Tuning the Young's modulus of LiBr (rock salt) by share of Br replaced by I

Target: a Young's modulus of 29.9 GPa for LiBr (rock salt), within 0.5 GPa. Calculations with MACE-MPA-0 in MACE search over share of Br replaced by I. The search is limited to runs at 0, 25, 50, 75 and 100 %.

At 0 %, the result is 39.8 GPa.
The first run used the extreme setting and gave a value that is too high, so only settings on one side remain. The next is 25 %, which gives 34.1 GPa.
The last two runs, joined by a straight line, point to about 43 %. 50 % is the closest available and gives 33.3 GPa.
Right direction, too short a step. The next run, at 75 %, gives 32.0 GPa.
The step helped but fell short. A run further on, at 100 %, yields 30.1 GPa.
The result lies within tolerance, and the search is complete after five runs.